# Searching among crystals of two elements for a chosen density

Which of 12 crystals of two elements reaches a density of 9.07 g/cm³, within 0.50 g/cm³? To answer this, I computed the density of one candidate at a time with CHGNet 0.3.0 in the chgnet package. The table below gives the known mean atomic mass of every candidate.

| candidate | mean atomic mass (u) |
|---|---|
| Pd3Sn (Cu3Au type) | 109.5 |
| MgZn (P6_3/mmc) | 44.8 |
| Pt3Pb (Cu3Au type) | 198.1 |
| SiO2 (P4_12_12) | 20.0 |
| CoNi (P4/mmm) | 58.8 |
| SiO2 (P4_2/mnm) | 20.0 |
| MnNi (CsCl type) | 56.8 |
| Au5Sn (R32) | 183.9 |
| FeCo3 (Cu3Au type) | 58.2 |
| BaPt5 (P6/mmm) | 185.5 |
| TiCo (WC type) | 53.4 |
| GaFe3 (Cu3Au type) | 59.3 |

Earlier results for crystals of two elements show that those with a higher mean atomic mass mostly have a higher density. I used this trend to guide the choice of candidates. The search opened with Pt3Pb, which yielded 18.64 g/cm³. With the result too high, I selected CoNi, which has a lower mean atomic mass of 58.8 u. It yielded 9.05 g/cm³. This matches the target of 9.07 g/cm³ within the tolerance, so the search ended here after two runs.